The question here is at which biaxial strain in its plane the film height of ReWSe3S (single layer) reaches 3.44 Å, within 0.01 Å, and calculations with PBEsol in VASP are used to answer it. It should be kept in mind that the available settings are restricted to -1.5, 0, +1.5 and +3 %, and no calculation can be performed between or beyond them.

We begin at +3 %, where the calculation gives 3.33 Å. Since the first run used a boundary setting and fell short of the target, there was no choice about the direction in which to proceed. The following run, with +1.5 %, gave 3.39 Å.

The last two runs, joined by a straight line, suggest that the target is reached at about +0.3 %. We therefore take 0 %, the nearest setting, and obtain 3.44 Å. The value is within the tolerance, so the search stops at this point.

Taken together, the runs form the sequence set out in the following table.

```
strain (%)  height (Å)
3                 3.33
1.5               3.39
0                 3.44
```